Finding a crystal with a given ionisation energy among films with (110) faces that contain oxygen

This example searches among 11 films with (110) faces that contain oxygen. The goal is an ionisation energy of 7.8 eV, within 0.1 eV. Each run calculates one candidate with PBE in GPAW 26.7.0. Earlier calculations give the mean nearest-neighbour distance of each candidate. They are listed below.

```
candidate      crystal structure    film  mean nearest-neighbour distance (Å)
Ge2N2O(110)                 Imm2  11.8 Å                                 1.80
Pb2ClOF(110)                Cmme   5.3 Å                                 2.32
TiO2(110)               I4_1/amd   6.7 Å                                 1.86
BaSrO2(110)               P4/mmm   8.2 Å                                 2.60
CdPdO2(110)                 Pmna   5.3 Å                                 2.03
In2Ge2O7(110)               C2/m  15.9 Å                                 1.85
MgCdO2(110)               P4/mmm   6.9 Å                                 2.19
Cd2As2O7(110)               C2/m  16.7 Å                                 1.82
CdO(110)             zinc blende  14.6 Å                                 2.18
NbNO(110)                 I4_1md   7.0 Å                                 1.87
SiGeO4(110)               C222_1  10.1 Å                                 1.68
```

To choose, we look at earlier results for films with (110) faces that contain oxygen. There, a lower ionisation energy mostly goes with a larger mean nearest-neighbour distance.

For TiO2(110), the first candidate, we get 6.5 eV. Too low. We move to a smaller mean nearest-neighbour distance and choose SiGeO4(110) (1.68 Å). This gives 8.4 eV. Fit a straight line to the last two results. The target then lies at a mean nearest-neighbour distance of roughly 1.74 Å. So we take Ge2N2O(110), whose mean nearest-neighbour distance is 1.80 Å. It gives 6.8 eV. Summary of the search. Lower bound on the mean nearest-neighbour distance: 1.68 Å. Upper bound: 1.80 Å. Both bounds follow from the results so far and the search rule. Untried candidates in this range: none. Closest result: SiGeO4(110), with 8.4 eV.